This search goes through 10 crystals that contain silicon until one reaches a volume per atom of 11.64 Å³ within 0.40 Å³. Calculations use PET-MAD-S 1.6 in UPET, one candidate at a time. The mean atomic mass of each candidate is already known:

| candidate | structure | mean atomic mass (u) |
|---|---|---|
| ZnIn2SiO6 | R-3 | 42 |
| ZrCuSiP | P4/nmm | 53 |
| Si3GeO8 | Cmmm | 24 |
| Co2Pt3Si10 | I4/mmm | 66 |
| Pt2SiPb | Pmc2_1 | 156 |
| Si5Pb3 | C222 | 95 |
| SiGeAs2O | Cc | 53 |
| SiGe | C2/c | 50 |
| Zr5SiN8 | I-4 | 43 |
| Hf2CoNi2Si4 | Imm2 | 72 |

Previous results for crystals that contain silicon show mean atomic mass and volume per atom rising together in most cases, with a higher mean atomic mass usually paired with a larger volume per atom. This guides the selection.

1. Starting with ZrCuSiP, we obtain a volume per atom of 15.22 Å³.
2. That is too high, so a crystal with a lower mean atomic mass comes next: ZnIn2SiO6, with a mean atomic mass of 42 u. It gives 10.38 Å³.
3. A straight line through the two latest results suggests a mean atomic mass of about 45 u. The next run is for Zr5SiN8, at 43 u, and gives 13.25 Å³.

The search was aimed at 11.64 Å³ and is now closed without a result. Going by the results and the rule used to pick candidates, the mean atomic mass should lie between 42 u and 43 u. No untried candidate sits in that interval. The best approach came from ZnIn2SiO6, with 10.38 Å³.